Which of 12 crystals of space group C2/c has a minimum direct gap of 1.8 eV, within 0.2 eV? I calculate the minimum direct gap candidate by candidate with PBE0@PBE in GPAW. I took the crystal structures from a previous relaxation with PBE. The mean atomic mass is already known for each candidate:

| candidate | mean atomic mass (u) |
|---|---|
| LiNbO3 | 29.57 |
| NaLiC2 | 13.49 |
| SrC2 | 37.21 |
| Si5Sn3 | 62.07 |
| Li5HfP3 | 34.01 |
| K3GaP2 | 41.49 |
| YNbO4 | 40.97 |
| LiTaO3 | 47.18 |
| SiSn | 73.40 |
| SiGe | 50.36 |
| MgSiO3 | 20.08 |
| AgAsO3 | 46.16 |

I guide the choice by a trend seen in earlier results for crystals of space group C2/c: those with a higher mean atomic mass mostly have a smaller minimum direct gap. For the first candidate, LiTaO3, the result is 6.9 eV. The value is above the target. I move to SiSn, whose mean atomic mass is higher (73.40 u), and obtain 1.5 eV. The value is below the target. I move to Si5Sn3, whose mean atomic mass is lower (62.07 u), and obtain 1.6 eV. That matches the target of 1.8 eV within the tolerance, and I stop after three runs.